We look for the biaxial strain in the (010) plane at which the mean nearest-neighbour distance of Fe3Co4Pd4Pt (Pmm2) reaches 2.568 Å within 0.004 Å, and answer this with EAM calculations in LAMMPS. The available settings are -2.25, -1.5, -0.75 and 0 %, and no others.

A first calculation at -0.75 % gives 2.579 Å.

The value so far is too high. Since stretching a crystal usually moves its atoms apart, the next run moves to -2.25 %, which gives 2.539 Å.

From a linear estimate through the last two runs, the target lies at about -1.16 %. The closest setting we can use is -1.5 %, which gives 2.559 Å.

No available setting meets the target. The neighbours -1.5 % and -0.75 % bracket 2.568 Å, yet both miss it by more than the tolerance. -1.5 % comes closest, at 2.559 Å, and linear interpolation places the target near -1.16 %.